### On the biaxial strain in the (001) plane required for a given density of SiO2 (C222_1)

This section seeks the biaxial strain in the (001) plane that brings the density of SiO2 (C222_1) to 2.17 g/cm³ within 0.01 g/cm³, using a series of Tersoff calculations in LAMMPS 22 Jul 2025. The set of settings at which calculations were possible is limited to -2.4, -1.2, 0, +1.2 and +2.4 %.

Calculated at −1.2 %, the value is 2.15 g/cm³.

The value obtained so far is too low. Since stretching a crystal usually lowers its density, the next run uses −2.4 %, which gives 2.17 g/cm³.

Since this agrees with the target of 2.17 g/cm³ to within the tolerance, the search concludes after two runs.